Objective: find the strain along [1-100] under uniaxial stress at which the maximum zone-centre phonon frequency without LO shift of KScO2 (R-3m) reaches 551.13 cm⁻¹, within 1.00 cm⁻¹. Method: LDA calculations in SIESTA 5.4.2. Runs are available only at the following settings: -3, -1.5, 0, +1.5 and +3 %.

The search starts at 0 %, which gives 540.01 cm⁻¹. This is below the target. One run does not show which direction to go, so a second run is made at -1.5 %. It gives 545.78 cm⁻¹. The last two runs, joined by a straight line, give an estimate of about -2.9 %. The next run is at -3 %, the nearest setting available, and gives 550.80 cm⁻¹. The result meets the target of 551.13 cm⁻¹ within tolerance. The search ends after three runs.